# Determination of the share of Hg replaced by Cd yielding a specified longitudinal speed of sound for HgS (zinc blende)

A longitudinal speed of sound of 4.1 km/s, within 0.1 km/s, was sought for HgS (zinc blende) by varying the share of Hg replaced by Cd. All runs were performed with PET-OMAD-S in UPET. Calculations can be performed only at the following settings: 0, 25, 50, 75 and 100 %.

The search was begun at 50 %, where 3.6 km/s was obtained. As the value was too low and the direction of change was not yet known, a second run was made at 0 %. It gave 3.2 km/s.

Reversing the direction, a run was made at 75 %, which yielded 3.8 km/s. The last step went in the right direction but not far enough, so the next run was made further on, at 100 %. It gave 4.1 km/s. This lies within the tolerance, and the search was ended after four runs.